## Selection among crystals that contain aluminium by formation energy

The target is a formation energy of -0.882 eV/atom, with a tolerance of 0.030 eV/atom, and the candidates are 10 crystals that contain aluminium. Their formation energy is calculated individually with r2SCAN in VASP 6.6.1. From earlier calculations, the mean nearest-neighbour distance of the candidates is as follows.

| candidate | structure | mean nearest-neighbour distance (Å) |
|---|---|---|
| AlGa7In4As6P6 | P1 | 2.4376 |
| Al2In4SbAs3P2 | P1 | 2.4926 |
| AlIn3SbAsP2 | Pm | 2.5394 |
| AlAgS2 | P-4m2 | 2.3411 |
| AlGa2As2P | Cm | 2.3950 |
| AlIn2As2P | I-4m2 | 2.5164 |
| Sc3AlN4 | C2/m | 2.1664 |
| AlGa3InSbAs4 | Cm | 2.4897 |
| Al3InBi3As | Cm | 2.6420 |
| AlGa2In3Sb6 | P31m | 2.7101 |

Among crystals that contain aluminium, a larger mean nearest-neighbour distance has mostly gone with a higher formation energy in earlier results, and the choice is made accordingly.

Starting with AlIn2As2P, one obtains -0.455 eV/atom. The value lies above the target. Choosing a smaller mean nearest-neighbour distance, the next candidate is AlGa2As2P at 2.3950 Å, giving -0.534 eV/atom. Being above the target, the result points to a crystal with a smaller mean nearest-neighbour distance. For AlAgS2, with 2.3411 Å, the calculation gives -0.885 eV/atom. This crystal is therefore the one sought, and the search ends.